The task is to pick out, from 9 crystals of space group Fd-3m, a crystal whose Young's modulus is 194 GPa within 8 GPa. Each candidate is calculated in turn with MACE-MPA-0+D3(BJ), using MACE 0.3.16. We already have the volume per atom of each candidate from earlier calculations. I have listed them here:

| candidate | volume per atom (Å³) |
|---|---|
| Ta2Zn2O7 | 12.310 |
| SnO2 | 29.819 |
| Ba2Ta2O7 | 15.153 |
| CO2 | 10.321 |
| Sr2Ta2O7 | 13.926 |
| SiO2 | 17.175 |
| ScInN2 | 11.861 |
| La2AsN | 22.843 |
| GeO2 | 21.228 |

For crystals of space group Fd-3m, earlier results suggest that the volume per atom and the Young's modulus mostly move in opposite directions: a larger volume per atom tends to mean a lower Young's modulus. I chose the candidates with this in mind.

The first calculation, for SnO2, gave 30 GPa. The result lies below the target. The next candidate was GeO2, with a smaller volume per atom of 21.228 Å³, and it gave 84 GPa. Too low, so the search moved to a smaller volume per atom. The next candidate, Sr2Ta2O7 with 13.926 Å³, gave 215 GPa. A straight line through the last two results puts the target at a volume per atom of about 15.097 Å³. Of the candidates left, Ba2Ta2O7 comes nearest, at 15.153 Å³, and it gave 196 GPa. Since that is close enough to 194 GPa, this crystal is the one the search was meant to find, and the search ends after four runs.